### AlInBi2 (P-4m2): lattice parameter a against share of Bi replaced by As

Question: at which share of Bi replaced by As does the lattice parameter a of AlInBi2 (P-4m2) reach 4.6318 Å, within 0.0200 Å? We answer this with PBE calculations in VASP 6.6.1. The list of possible settings is fixed: 0, 12.5, 62.5, 87.5 and 100 %. Runs at other settings are not possible.

We start at 100 %. The result is 4.2039 Å.

The opening run used one end of the settings. Its value is below what we want. Only the settings on one side can help now. With 62.5 %, the result is 4.3773 Å.

Drawing a straight line through the last two results gives about 7 %. The next run is at 12.5 %, the nearest option. The result is 4.6263 Å.

This meets the target. At 12.5 %, the value is 4.6263 Å, after three runs in total.